Our task is to find a crystal. It should have a density of 3.5 g/cm³, within 0.2 g/cm³. The candidates are 10 crystals that contain copper, and we calculate them one by one with CHGNet 0.3.0+D3(BJ) in the chgnet package.

Before starting, look at the mean atomic mass. The table gives it for all candidates.

| candidate | structure | mean atomic mass (u) |
|---|---|---|
| AlCuS2 | R3m | 38.66 |
| CuWO4 | P-1 | 51.90 |
| CuI | wurtzite | 95.22 |
| GaCuS2 | I-42d | 49.35 |
| CuCl | wurtzite | 49.50 |
| AlCuS2 | P1 | 38.66 |
| ScCuW2O8 | P2 | 50.35 |
| GaCuSe2 | I-42d | 72.80 |
| Cu5Ag3O4 | Cm | 58.78 |
| InCuW2O8 | P2 | 56.17 |

Earlier results for crystals that contain copper show a trend. Those with a higher mean atomic mass mostly have a higher density. We use this to guide our choice.

1. The search starts at Cu5Ag3O4. There the density is 6.9 g/cm³.
2. The value lies above the target. The next candidate should have a lower mean atomic mass. AlCuS2 (R3m) has 38.66 u, and it gives 3.6 g/cm³.

Here we have found the crystal we were looking for. No more candidates need checking.